Target: an effective hole mass of 0.160 mₑ, within 0.005 mₑ. The candidates are 8 crystals of space group I-4m2. We run PBEsol calculations in GPAW 26.7.0 with local orbitals, one crystal after another. Earlier calculations cover the band gap of each candidate. The values are collected in this table.

\begin{tabular}{lr}
\hline
candidate & band gap (eV) \\
\hline
Hf2SiSnO8 & 3.44 \\
BeCd2Se3 & 1.02 \\
AlIn2AsP2 & 0.89 \\
BeCd2Te2S & 0.95 \\
Al3GaIn4As8 & 0.39 \\
MgCd2Te2S & 1.08 \\
MgZn2Se3 & 1.56 \\
ZnCd2Se3 & 0.65 \\
\hline
\end{tabular}

Among crystals of space group I-4m2, a larger band gap mostly goes with a larger effective hole mass. This comes from earlier results. It helps us pick the next candidate.

For Hf2SiSnO8, the first candidate, we get 3.011 mₑ. This is too high. So we pick a crystal with a smaller band gap: ZnCd2Se3, at 0.65 eV. It gives 0.158 mₑ. This crystal meets the target of 0.160 mₑ within the tolerance. We stop here, after two runs.